# Matching a set ionisation energy within single layers

Using PW91 in Quantum ESPRESSO, the ionisation energy is calculated candidate by candidate until one of the 14 single layers comes within 0.100 eV of 7.465 eV.

Earlier calculations give the band gap for every candidate, as listed here.

| candidate | band gap (eV) |
|---|---|
| PbSb2Te4 | 0.766 |
| WMoS4 | 1.690 |
| SnS2 | 1.524 |
| InS | 1.627 |
| NaBiCl4 | 2.814 |
| InSe | 1.391 |
| CaH2O2 | 3.709 |
| KBiCl4 | 2.680 |
| PbBi2Te4 | 1.000 |
| MgI2 | 3.667 |
| InTe | 1.301 |
| CaHgCl4 | 2.563 |
| CaCdCl4 | 4.013 |
| MgBr2 | 4.770 |

Within single layers, earlier results point to a higher ionisation energy for those with a larger band gap, in most cases. This serves as a guide in the search. The search begins with WMoS4, which gives 5.888 eV. With the result too low, CaH2O2 follows, having a larger band gap of 3.709 eV. It gives 4.981 eV. Contrary to the rule of thumb, CaH2O2 took the value further from the target. Clearly band gap does not decide everything, and the search continues. Since the value is below the target, a candidate with a larger band gap is chosen: MgBr2, at 4.770 eV. Its result is 7.467 eV. Here the search is complete. This is the crystal that matches 7.465 eV.